Exercise: screening crystals that contain hydrogen by volume per atom

We look for a crystal with a volume per atom of 30.3 Å³, give or take 1.0 Å³, among 12 crystals that contain hydrogen. The calculations use PBE in VASP and are done for one candidate at a time.

The mean atomic mass is already known for every candidate, as listed below.

| candidate | mean atomic mass (u) |
|---|---|
| Ca3H (Fm-3m) | 30.31 |
| NaH4 (P6/mmm) | 5.40 |
| Sn5H (P6/mmm) | 99.09 |
| Mo3H (Pmmm) | 72.21 |
| Na2H (P4/mmm) | 15.66 |
| W4HS8 (Cm) | 76.37 |
| CuBiH3 (R-3c) | 55.11 |
| GaH (P4/mmm) | 35.37 |
| BeH2 (P4/mmm) | 3.68 |
| HgH (Fmmm) | 100.80 |
| ZrH5 (P6/mmm) | 16.04 |
| KAlH5 (Immm) | 10.16 |

We can be guided by a trend seen before in crystals that contain hydrogen: those with a higher mean atomic mass mostly have a larger volume per atom.

1. Starting with BeH2, we find a volume per atom of 5.3 Å³.
2. This is too low, so we turn to a crystal with a higher mean atomic mass: HgH, with 100.80 u. It gives 29.8 Å³.

We have found the crystal we were looking for, which ends the search.